The strain along [010] under uniaxial stress is to be found at which Nb2VNi (Ama2) has a volume per atom of 15.00 Å³, within 0.01 Å³. Calculations are done with r2SCAN in the unnamed plane-wave code. Calculations are possible at -1.6, -0.8, 0, +0.8 and +1.6 % and at no other setting.

The search begins at +0.8 %, which gives 15.09 Å³. So far the result is too high. It is known that stretching a crystal usually gives it more volume. The next setting was therefore 0 %, which gave 15.04 Å³.

A straight line through the last two runs reaches the target at about -0.64 %. The nearest available setting, -0.8 %, gives 15.00 Å³. The target of 15.00 Å³ is met within the tolerance. The search is complete after three runs.

For reference, the runs are tabulated below in the order in which they were made.

| strain (%) | volume per atom (Å³) |
|---|---|
| 0.8 | 15.09 |
| 0 | 15.04 |
| -0.8 | 15.00 |